Search over strain along [001] under uniaxial stress for ZrO2 (P2_1/c). Target uniaxial stress: 1.97 GPa within 0.20 GPa. Each run is a rigid-ion Morse calculation in LAMMPS. The available settings are -2, -1, +1 and +2 %. No others can be run.

At -1 %, the first calculation gives -1.89 GPa. Current value: too low. Since more stretching needs more tensile stress, the search moves toward +2 %. The run at +2 % gives 2.35 GPa.

The target lies between the results at -1 % and +2 %. The next run is at +1 %, between the two. It gives 1.46 GPa. +1 % and +2 % are adjacent settings. Their results bracket the target of 1.97 GPa. Neither lies within the tolerance. The nearer one is +2 %, giving 2.35 GPa. The target would be reached at about +1.6 % on a straight line between them.